Which of these 13 crystals that contain calcium has a band gap of 5.7 eV, within 0.2 eV? We find out by calculating one candidate after another with r2SCAN in VASP 6.6.1. Before these calculations, the structures had been relaxed with PBE.

For each candidate we already have the mean atomic mass:

```
candidate	mean atomic mass (u)
CaCO3 (R-3c)	20.0
CaPt6PbO8 (Pm-3)	96.6
CaTiBePb2 (P4/nmm)	102.3
CaSbBr (Fmmm)	80.6
SrCaHf2O6 (P4/mmm)	58.1
BaCaCd2O4 (P4/mmm)	58.3
CaSc2NbO6 (R32)	31.9
CaF2 (Pmc2_1)	26.0
CaRuSO2 (P4/mmm)	41.0
BaCaZr2O6 (P4mm)	45.6
BaCaTi2O6 (Pmm2)	36.9
CaMnI2F2 (R-3m)	64.5
CaTiSO2 (P4/mmm)	30.4
```

Among crystals that contain calcium, a higher mean atomic mass has mostly gone with a smaller band gap in earlier results, so the search uses that.

The first crystal calculated is CaSbBr. Result: 0.0 eV.

Too low, so we go to a lower mean atomic mass: CaCO3 (20.0 u), which gives 5.7 eV.

That fits, so the search stops with this crystal after two runs.